At which strain along [1-100] under uniaxial stress does the density of ZrTi2Se3S3 (P3m1) come to 4.42 g/cm³, within 0.01 g/cm³? Calculations with rev-vdW-DF2 in VASP 6.6.1 answer this. Runs are available only at the following settings: 0, +1.5, +3 and +4.5 %.

At 0 %, the first result is 4.53 g/cm³.

Status: too high. Because stretching a crystal usually lowers its density, the search moves to +1.5 %, which yields 4.50 g/cm³.

The last two runs, joined by a straight line, give an estimate of about +5.5 %. The next run is at +4.5 %, the nearest setting available, and gives 4.42 g/cm³.

The target of 4.42 g/cm³ is met within tolerance, and the search stops here.